We search among 14 crystals of space group Pmn2_1 for one whose Debye temperature equals 321.0 K to within 10.0 K. Each candidate is calculated in turn, using MACE-MPA-0 in MACE.

Before the search begins, it helps to recall the mean nearest-neighbour distance of each candidate, which earlier calculations have already provided. These values are given in the following table.

| candidate | mean nearest-neighbour distance (Å) |
|---|---|
| ZrIr2MoSi2 | 2.50 |
| Pt2SiGe | 2.47 |
| GaAlSb2 | 2.68 |
| Ni2SiGe | 2.32 |
| TiNb2MnP2 | 2.46 |
| TaIrO4 | 1.98 |
| OsTeSe | 2.53 |
| CoNiSiGe | 2.30 |
| MnRuP2 | 2.31 |
| FeCoAs2 | 2.31 |
| RuAsP | 2.36 |
| Li3SbO4 | 1.94 |
| Pd2SiGe | 2.49 |
| GaInSb2 | 2.73 |

Among crystals of space group Pmn2_1, a larger mean nearest-neighbour distance has mostly gone together with a lower Debye temperature in earlier results, and the search uses this to decide which candidate to try.

The first candidate is TaIrO4, and its Debye temperature comes out as 398.9 K. That result is too high, so a crystal with a larger mean nearest-neighbour distance comes next: CoNiSiGe, whose mean nearest-neighbour distance is 2.30 Å. It gives 464.4 K. Contrary to the rule of thumb, CoNiSiGe takes us further from the target. The mean nearest-neighbour distance evidently does not decide everything, and we carry on. Because the last value is too high, the next candidate should have a larger mean nearest-neighbour distance. GaAlSb2, at 2.68 Å, is chosen and yields 249.1 K. A straight line through the last two results puts the target at a mean nearest-neighbour distance of about 2.55 Å. Of the candidates left, OsTeSe comes nearest, at 2.53 Å, and it gives 324.1 K. This crystal is therefore the one the search was looking for.